Target: a longitudinal speed of sound of 7.6 km/s, within 0.1 km/s, among 14 crystals that contain oxygen. Calculations are PBEsol in Quantum ESPRESSO 7.5, one candidate per run.

The table below gives the mean atomic mass of each candidate, which I already had.

```
candidate    structure  mean atomic mass (u)
Sr6GeO8          Fm-3m                  48.4
CaZn3O4          Pm-3m                  37.5
Zn2SO            P-4m2                  44.7
HfGeO4         P-42_1m                  52.5
ScInO3             R3c                  41.6
ZrCO4         I4_1/amd                  27.9
LiNbO3          P4/mbm                  29.6
MgO        zinc blende                  20.2
GePbO4            Cmmm                  57.3
CsRbCu2O4         Amm2                  51.2
Y2SiGeO7            Cm                  35.5
AlCuO2        P6_3/mmc                  30.6
Li3NbO8          I-42m                  20.1
Mg4ZnO5         I4/mmm                  24.3
```

Previous results for crystals that contain oxygen link a higher mean atomic mass with a lower longitudinal speed of sound in most cases, and I choose the next candidate with that in mind.

I started with HfGeO4 and got 6.8 km/s. Too low. I moved to Sr6GeO8, whose mean atomic mass is lower (48.4 u), and got 6.0 km/s. The result for Sr6GeO8 moved away from the target, against the rule of thumb, so the mean atomic mass is not all that counts. To bring the value up I chose Y2SiGeO7, whose mean atomic mass of 35.5 u is lower. Its result is 6.8 km/s. By a straight line through the last two points, the target lies at a mean atomic mass of about 22.6 u. Of the candidates left, Mg4ZnO5 is closest with 24.3 u. It gives 8.6 km/s. The linear estimate from the last two results is a mean atomic mass of about 30.5 u. The closest remaining candidate is AlCuO2, at 30.6 u, which gives 7.6 km/s. Good enough: this crystal meets the target, and it took five runs.